For Sc5In2N7 (I4/mmm), the in-plane stress is to reach -8.63 GPa, within 0.70 GPa. The biaxial strain in the (110) plane needed for this is found with PBE calculations in VASP 6.6.1. The calculations cover only the settings -2, -1, +1 and +2 %.

The first run, at +2 %, gives 6.27 GPa. The result so far is too high. Since more stretching needs more tensile stress, the next setting is +1 %. It gives 3.35 GPa. A straight line through the last two runs reaches the target at about -3.1 %. The nearest setting available is -2 %. It gives -8.23 GPa. With -8.23 GPa at -2 %, the target of -8.63 GPa is reached.